In this example, the question is at which pressure the minimum direct gap of B2PN (P-6m2) reaches 0.245 eV, within 0.005 eV. To answer it, we run calculations with LDA in GPAW. Before you choose, check which settings are available. The calculations exist only for 0, 1.5, 3, 4.5 and 6 GPa.

The first calculation, at 0 GPa, gives 0.341 eV. Because we started at an extreme setting and the result was too high, there is only one direction left to go. Next comes 1.5 GPa, which gives 0.314 eV. Next, we draw a straight line through the last two points. It meets the target near 5.3 GPa, so we run at 6 GPa, the closest setting, and get 0.242 eV. That is within the tolerance of the target, so the search is finished.